### A target effective electron mass among crystals of space group R3m

Which of 16 crystals of space group R3m has an effective electron mass of 0.362 mₑ, within 0.020 mₑ? We calculate the effective electron mass for one candidate at a time with vdW-DF-cx in SIESTA 5.4.2. Each candidate's minimum direct gap, taken from earlier calculations:

| candidate | minimum direct gap (eV) |
|---|---|
| Mg2Zn3Te4Se | 0.82 |
| GaInSe2 | 0.31 |
| ZnPbSeS | 1.53 |
| Mg2Zn5O7 | 1.23 |
| MgZn4Se2S3 | 1.75 |
| AlCuAsCl | 1.36 |
| Be3HgTe2S2 | 0.99 |
| AlInPCl | 1.45 |
| Mg5SeS4 | 2.85 |
| AlCdSbSe | 0.53 |
| KScH2F2 | 3.49 |
| MgHgS2 | 0.84 |
| Mg2PI | 1.15 |
| Ca2Zn5O7 | 1.19 |
| YScIn2N4 | 1.28 |
| ZnCdSeS | 1.23 |

For crystals of space group R3m, earlier results show that a larger minimum direct gap mostly goes with a larger effective electron mass. This guides the choice. We start with MgHgS2, which gives 0.107 mₑ. That is too low. So we take a crystal with a larger minimum direct gap: Be3HgTe2S2, at 0.99 eV. It gives 0.209 mₑ. The result falls short of the target, so a larger minimum direct gap is needed. Mg2PI has 1.15 eV and gives 0.188 mₑ. With Mg2PI, the value moved away from the target. So the minimum direct gap does not settle the result by itself. We keep searching. Since the value is too low, the next candidate has a larger minimum direct gap. That is Mg2Zn5O7, with 1.23 eV. Its result is 0.205 mₑ. The value is too low. Next comes YScIn2N4, whose minimum direct gap is larger, at 1.28 eV. It gives 0.355 mₑ. The target was 0.362 mₑ, and this crystal meets it. We stop after five runs.